Goal: a volume per atom of 15.72 Å³ for Hf5Al2C3 (R-3m), within 0.02 Å³, by varying the biaxial strain in the (0001) plane. All runs use PET-OMAD-S in UPET. Runs are possible only at 0, +0.5, +1 and +1.5 %.

Run 1 at 0 %: 15.53 Å³. The current value is too low. Since stretching a crystal usually gives it more volume, the next run uses +1 %, which gives 15.73 Å³. That is close enough to 15.72 Å³, and no further runs are made.